At which biaxial strain in the (11-20) plane does the mean nearest-neighbour distance of ZnHgTeSe (P3m1) reach 2.5289 Å, within 0.0020 Å? We answer this with PBEsol calculations in VASP. Keep in mind that runs exist for -1.5, 0, +1.5 and +3 % only.

At 0 %, the first calculation gives 2.5462 Å.

At this point the result is too high, and stretching a crystal usually moves its atoms apart. The search therefore continues with -1.5 %, which yields 2.5301 Å. That meets the target of 2.5289 Å within the tolerance, and the search ends.